Searching among crystals that contain fluorine for a prescribed minimum direct gap

There are 13 crystals that contain fluorine to choose from, and the aim is a minimum direct gap of 5.240 eV, within 0.200 eV. Each candidate's minimum direct gap is computed separately at the LDA level in FLEUR. Before these calculations, the structures were relaxed using PBE. The candidates, together with their mean atomic mass, already known, are set out below.

| candidate | structure | mean atomic mass (u) |
|---|---|---|
| K2SiF6 | Fm-3m | 24 |
| CdF2 | Pbcn | 50 |
| BaPbCl2F2 | R-3m | 76 |
| BaGeF6 | R-3m | 40 |
| LaLuF6 | P2/m | 53 |
| La4N3F3 | P2/m | 65 |
| KMgF3 | cubic perovskite | 24 |
| CsNaF2 | P4/mmm | 48 |
| Cd2PbF6 | I4/mmm | 61 |
| RbF | CsCl type | 52 |
| RbHgF3 | cubic perovskite | 69 |
| MgF2 | Pbcn | 21 |
| CsPbF3 | Amm2 | 79 |

In earlier results for crystals that contain fluorine, the mean atomic masses and minimum direct gaps have mostly moved in opposite directions, a higher mean atomic mass usually meaning a smaller minimum direct gap. The selection follows this pattern.

For BaPbCl2F2, the first crystal calculated, the minimum direct gap is 3.532 eV. The next candidate, Cd2PbF6, has a lower mean atomic mass, namely 61 u, since the last result was too low. Its value is 3.128 eV. The calculation for Cd2PbF6 runs counter to the rule of thumb and takes the result further from the target. Clearly, the mean atomic mass is not the whole story, and the search continues. To raise the result, a candidate with a lower mean atomic mass is needed, and BaGeF6 (40 u) is calculated next, giving 5.315 eV. The result agrees with the target of 5.240 eV to within the tolerance, so this crystal is the one required.